Question: at which biaxial strain in the (0001) plane does the mean nearest-neighbour distance of LaFe3Sn2 (P6/mmm) reach 2.764 Å, within 0.001 Å? Calculations with PBE in VASP answer it. Calculations can be done at -0.8, 0, +0.8 and +1.6 % and at no other settings.

The first run, at 0 %, gives 2.770 Å.

Because stretching a crystal usually moves its atoms apart, a value that is too high points to −0.8 % as the next setting. It gives 2.764 Å.

With this result inside the tolerance, the search is complete.